## Finding the biaxial strain in the (001) plane that gives CdTe (zinc blende) a target strain normal to the plane

For CdTe (zinc blende) we ask which biaxial strain in the (001) plane gives a strain normal to the plane of −2.10 % within 0.30 %. The answer comes from a series of PBEsol calculations carried out in VASP. The available settings are -2, -1, +1 and +2 %, and no others can be used for a run.

We start at +2 % and obtain −2.76 %. The current value is too low, and since a crystal that is stretched in a plane usually gets thinner across it, we choose −1 % for the next run. It yields 1.34 %. We now know the target falls between the results at −1 % and +2 %. At +1 %, a setting between them, we get −1.37 %. Between +1 % and +2 % there is no further setting to try, and neither of them comes within the tolerance of the target, even though −2.10 % lies between their results. The closer one is +2 %, giving −2.76 %. Drawing a straight line between the two results, the target is reached at about +1.5 %.